## On the choice of strain along [0001] under uniaxial stress for a specified Fermi velocity in BaSi2 (CdI2 type)

This section determines, by calculation with OFR2 in VASP, the strain along [0001] under uniaxial stress that gives BaSi2 (CdI2 type) a Fermi velocity of 5.375 ×10⁵ m/s to within 0.008 ×10⁵ m/s. At settings other than -2.4, -1.2, 0, +1.2 and +2.4 %, no runs could be done.

A first run is made at 0 %. It gives 5.414 ×10⁵ m/s.

This value is too high. Since a single run does not indicate in which direction to proceed, a second run is made at −2.4 %. It gives 5.559 ×10⁵ m/s.

Drawing a straight line through the two most recent results gives an estimate of about +0.6 %. At the nearest available setting, +1.2 %, the value is 5.372 ×10⁵ m/s.

With 5.372 ×10⁵ m/s at +1.2 %, the target of 5.375 ×10⁵ m/s is met.